Finding a crystal with a set change in volume per atom among sodium-doped crystals

We searched 10 sodium-doped crystals for one with a change in volume per atom of 1.84 % (within 0.20 %). Candidates were calculated one after another with MACE-MPA-0+D3(BJ) in MACE 0.3.16.

From earlier calculations we had the following values of distance to the site's neighbours for the candidates.

| candidate | crystal structure | defect | mean distance to neighbours (Å) |
|---|---|---|---|
| InSe | P-6m2 | Na-doped, cell of 32 atoms | 2.9329 |
| KB3H3 | Fm-3m | Na-doped, cell of 56 atoms | 3.0388 |
| BaTiO3 | R3m | Na-doped, cell of 45 atoms | 2.8454 |
| MgO | rock salt | Na-doped, cell of 32 atoms | 2.2355 |
| CsCaH3 | R-3m | Na-doped, −1% biaxial strain in the (111) plane, cell of 35 atoms | 2.3197 |
| Cs2AgBiBr6 | Fm-3m | Na-doped, cell of 40 atoms | 2.8462 |
| Ba4Zr3O10 | I4/mmm | Na-doped, cell of 34 atoms | 2.8717 |
| InSb | zinc blende | Na-doped, cell of 32 atoms | 2.8526 |
| ZrO2 | P4_2/nmc | Na-doped, cell of 24 atoms | 2.3609 |
| Li16Nb2N8O | R-3 | Na-doped, cell of 27 atoms | 2.4223 |

For sodium-doped crystals, earlier results indicated that the change in volume per atom is mostly smaller where the distance to the site's neighbours is larger. The choice was guided by this.

The search began with Na-doped KB3H3. Its change in volume per atom was −1.87 %.

Too low. The next candidate, Na-doped Li16Nb2N8O, had a smaller distance to the site's neighbours of 2.4223 Å and came out at 3.97 %.

This was too high, so a crystal with a larger distance to the site's neighbours came next: Na-doped BaTiO3, whose distance to the site's neighbours is 2.8454 Å. It gave −1.44 %.

After three runs, the search was stopped. The earlier results and the search rule pointed to a distance to the site's neighbours between 2.4223 Å and 2.8454 Å for a target of 1.84 %. No untried candidate lay in that interval, and the nearest value found was 3.97 %, for Na-doped Li16Nb2N8O.